Here we search for the pressure that gives ScZn2Se3F (P-6m2) a lattice parameter a of 3.7383 Å, within 0.0050 Å, using rev-vdW-DF2 in CP2K 2026.2. The choice is limited to 0, 2, 4 and 8 GPa, the only settings at which runs can be made.

We start at 0 GPa and get 3.7867 Å. The value is too high. Since pressure usually shortens the lattice parameters, the next setting to try is 4 GPa, which gives 3.7364 Å.

The result is within the tolerance, so no more runs are needed. The search took two runs. Between the runs, exactly 3.7383 Å would lie at about 3.85 GPa, by interpolation.